Searching crystals of three elements for a target maximum zone-centre phonon frequency without LO shift

Using MACE-MPA-0 in MACE, we calculate the maximum zone-centre phonon frequency without LO shift of 8 crystals of three elements one at a time until one lies within 20 cm⁻¹ of 559 cm⁻¹.

The following table gives the bulk modulus of the candidates, taken from earlier calculations.

```
candidate           bulk modulus (GPa)
Zr5C2O3 (R-3m)                  224.03
Fe3CoB4 (Imm2)                  253.34
MgAl2N2 (R-3m)                  156.95
ScNbSi2 (Pmc2_1)                152.63
Mg4InSb (R-3m)                   39.28
TaCo2Cu (P3m1)                  142.20
BaAl2P2 (P6_3/mmc)               66.93
ZrRu2Mo (P4/mmm)                195.90
```

Earlier results for crystals of three elements show that those with a higher bulk modulus mostly have a higher maximum zone-centre phonon frequency without LO shift. This guides the choice of the next candidate.

The first candidate is ScNbSi2. Its maximum zone-centre phonon frequency without LO shift comes out as 371 cm⁻¹.

We need a higher value and therefore a higher bulk modulus. The next candidate, ZrRu2Mo (195.90 GPa), yields 175 cm⁻¹.

The rule of thumb fails for ZrRu2Mo, whose result moved away from the target. Since the bulk modulus is not the only factor, we keep searching. Since the value is below the target, the next choice is Fe3CoB4, whose bulk modulus is higher at 253.34 GPa. The result is 772 cm⁻¹.

Drawing a straight line through the last two results gives a bulk modulus of about 232.85 GPa for the target. Next, then, is Zr5C2O3 (224.03 GPa), with 553 cm⁻¹.

This is the crystal the search was looking for.